### Matching a set change in volume per atom within indium-doped crystals

Target: a change in volume per atom of 5.55 %, give or take 0.10 %. Candidates: 11 indium-doped crystals. Method: r2SCAN+D3(BJ)-ATM in the unnamed code, one crystal per run. For every candidate, the distance to the site's neighbours is available from earlier calculations. They are listed below.

```
candidate	crystal structure	defect	mean distance to neighbours (Å)
MgSiP2	I-42d	In-doped, cell of 40 atoms	2.57
La2MgGeO6	R-3	In-doped, cell of 40 atoms	2.09
CuAgHgSiSe4	I-4	In-doped, cell of 32 atoms	2.74
ScS	rock salt	In-doped, cell of 54 atoms	2.73
ScVO4	I4_1/a	In-doped, cell of 24 atoms	2.07
Si5GeC4	I-4	In-doped, cell of 40 atoms	2.21
SrHg	CsCl type	In-doped, cell of 32 atoms	3.45
ZrO2	P2_1/c	In-doped, cell of 48 atoms	2.22
MgCu2SiS4	Pmn2_1	In-doped, cell of 32 atoms	2.44
ZnCu2GeS4	Pmn2_1	In-doped, cell of 32 atoms	2.44
HfS2	CdI2 type	In-doped, cell of 27 atoms	2.62
```

In earlier results for indium-doped crystals, distance to the site's neighbours and change in volume per atom mostly move in opposite directions: a larger distance to the site's neighbours, a smaller change in volume per atom. That tells us where to look.

Starting with In-doped ZnCu2GeS4, we get a change in volume per atom of 1.78 %.

Too low. So next a crystal with a smaller distance to the site's neighbours: In-doped ScVO4, whose distance to the site's neighbours is 2.07 Å. It gives 5.53 %.

That settles it. This crystal is the one looked for.